Task: find which of 12 crystals that contain tin has a transverse speed of sound of 2.57 km/s within 0.09 km/s, calculating the transverse speed of sound with r2SCAN in VASP for one candidate at a time.

Earlier calculations give the mean nearest-neighbour distance of each candidate:

<table>
<tr><th>candidate</th><th>structure</th><th>mean nearest-neighbour distance (Å)</th></tr>
<tr><td>KSnSb</td><td>P6_3mc</td><td>3.1323</td></tr>
<tr><td>BaSnO3</td><td>R-3</td><td>2.1783</td></tr>
<tr><td>Cd2Sn2AsP3</td><td>C2</td><td>2.5479</td></tr>
<tr><td>In2CdSnAs4</td><td>I-42m</td><td>2.6338</td></tr>
<tr><td>KSnP</td><td>P6_3mc</td><td>2.8306</td></tr>
<tr><td>K2SnCl6</td><td>Fm-3m</td><td>2.6842</td></tr>
<tr><td>Sn2TeS</td><td>P4/mmm</td><td>3.0626</td></tr>
<tr><td>Cd2GeSnAsP3</td><td>P1</td><td>2.4324</td></tr>
<tr><td>ZrSiGeSnO8</td><td>I-4m2</td><td>1.7597</td></tr>
<tr><td>SnSb</td><td>rock salt</td><td>3.0667</td></tr>
<tr><td>LaSn3</td><td>Cu3Au type</td><td>3.3892</td></tr>
<tr><td>BaCaSn2O6</td><td>Fm-3m</td><td>2.2094</td></tr>
</table>

The choice is guided by earlier results for crystals that contain tin: a larger mean nearest-neighbour distance mostly means a lower transverse speed of sound.

Start with LaSn3: 1.99 km/s. Too low. Next is Sn2TeS, whose mean nearest-neighbour distance is smaller (3.0626 Å). Result: 2.25 km/s. A straight line through the last two results puts the target at a mean nearest-neighbour distance of about 2.6606 Å. Nearest among those left is K2SnCl6 (2.6842 Å), which gives 1.79 km/s. Against the rule of thumb, K2SnCl6 lands further from the target. Mean nearest-neighbour distance alone does not decide, and the search goes on. To bring the value up, I chose BaCaSn2O6, with a smaller mean nearest-neighbour distance of 2.2094 Å, and it gave 4.01 km/s. By a straight line through the last two results, the target lies at a mean nearest-neighbour distance of about 2.5174 Å, so Cd2Sn2AsP3 (2.5479 Å) is next: 2.46 km/s. A linear estimate places the target near a mean nearest-neighbour distance of 2.5239 Å. Of the remaining candidates, Cd2GeSnAsP3 (2.4324 Å) is closest and yields 2.60 km/s. So this crystal is the one sought.